The aim was a volume per atom of 10.993 Å³ for Mg3Zn2Cd3O8 (Pmm2), within 0.040 Å³, by adjusting the biaxial strain in the (001) plane. All runs were PBE calculations in VASP 6.6.1. The calculations can only be run at -3, -1.5, 0, +1.5 and +3 %.

I started at 0 %, which gave 11.348 Å³. So far the value had come out too high. As stretching a crystal usually gives it more volume, the sensible next step was -1.5 %, and that run gave 11.150 Å³.

A linear estimate from the last two points puts the target at roughly -2.7 %, so the next run was at -3 %, the closest available setting, giving 10.966 Å³. That falls within the tolerance, so no further runs were needed.